# Screening crystals of space group I-4m2 that contain arsenic by lattice parameter a

Among 9 crystals of space group I-4m2 that contain arsenic, the aim was a lattice parameter a of 4.23 Å to within 0.01 Å. Each candidate was calculated in turn with rSCAN in GPAW.

Below is the mean atomic mass of each candidate, which was known before the search.

```
candidate   mean atomic mass (u)
AlB2As3                       46
Ga3AsP2                       58
Ga3Sb2As                      88
GaIn2As3                      87
AlGa2As2P                     58
AlIn2As3                      80
AlGa2SbAs2                    73
AlGa2As3                      65
Al2InSbAs2                    73
```

Earlier results for crystals of space group I-4m2 that contain arsenic showed that those with a higher mean atomic mass mostly had a larger lattice parameter a, and this guided the choice.

The first candidate was Ga3AsP2, with a lattice parameter a of 3.92 Å. This was too low, so the next candidate had a higher mean atomic mass: AlIn2As3, at 80 u. It gave 4.21 Å. A linear estimate from the last two results gave a mean atomic mass of about 82 u. The closest remaining candidate was GaIn2As3 (87 u), which gave 4.21 Å. To bring the value up, we picked Ga3Sb2As, with a higher mean atomic mass of 88 u, and obtained 4.23 Å. This crystal was the one sought, which ended the search.